Sought: the thickness of a film with (100) faces at which the ionisation energy of LiGaS2 (Pmn2_1) reaches 5.990 eV, within 0.008 eV. This is answered by calculations with PBEsol in VASP 6.6.1. Runs can be performed at the following settings only: 5.7, 9.5, 13.3 and 17.1 Å.

A first run at 5.7 Å gives 6.140 eV. An extreme setting was used first and produced a result above the target. Only one side of the range is left to search. 13.3 Å gave 6.045 eV. The last change moved toward the target without reaching it. At 17.1 Å, further along, 5.988 eV is obtained. This is within the tolerance of the target, and the search ends.